## Finding a crystal with a given formation energy among crystals of space group R-3

This section searches 13 crystals of space group R-3 for one with a formation energy of -2.7997 eV/atom, to within 0.1000 eV/atom. Candidates are calculated one at a time with r2SCAN in the unnamed plane-wave code.

Earlier calculations give the mean nearest-neighbour distance for each candidate, as shown in the following table.

| candidate | mean nearest-neighbour distance (Å) |
|---|---|
| Ba2TaBiO6 | 2.177 |
| CuAg3Au2Sn6 | 2.736 |
| MgSnSe3 | 2.669 |
| MgTiO3 | 1.900 |
| NbGaBr6 | 2.597 |
| RbAsF6 | 1.893 |
| CoPtF6 | 1.962 |
| TiMnF6 | 1.902 |
| MgZrO3 | 2.040 |
| La2ScAlO6 | 2.032 |
| La2MgTiO6 | 2.055 |
| CuAg4AuSn6 | 2.751 |
| NbGaF6 | 1.995 |

For crystals of space group R-3, it is known from earlier results that the mean nearest-neighbour distance and the formation energy mostly rise together: those with a larger mean nearest-neighbour distance tend to have a higher formation energy. This served as a guide in choosing.

Starting with CuAg3Au2Sn6, the calculated formation energy is -0.0094 eV/atom. Since the result lies above the target, the next candidate should have a smaller mean nearest-neighbour distance. This is MgZrO3, with 2.040 Å, and its calculation gives -3.3668 eV/atom. A linear estimate from the two most recent results places the target near a mean nearest-neighbour distance of 2.158 Å. Among the crystals left, Ba2TaBiO6, with 2.177 Å, is closest and yields -2.7691 eV/atom. This value meets the target within the tolerance, so this crystal is the one being looked for.